This report tracks a search: we vary the biaxial strain in the plane normal to [001] for HgI2 (2H-MoS2 type) until its volume per atom reaches 35.37 Å³ within 0.07 Å³, calculating with r2SCAN+rVV10 in the unnamed code. We restrict the search to -1.14, -0.82, 0, +3.37 and +3.47 %, since the setup allows runs at these settings only.

At +3.47 %, the first calculation yields 37.71 Å³. The last run leaves the value too high. It is known that stretching a crystal usually gives it more volume. Accordingly, the next run takes 0 %, giving 35.86 Å³. The last two runs define a straight line that meets the target at roughly -0.92 %. We take -0.82 %, the nearest available setting, and obtain 35.42 Å³. The result matches 35.37 Å³ within the tolerance, and the search stops after three runs.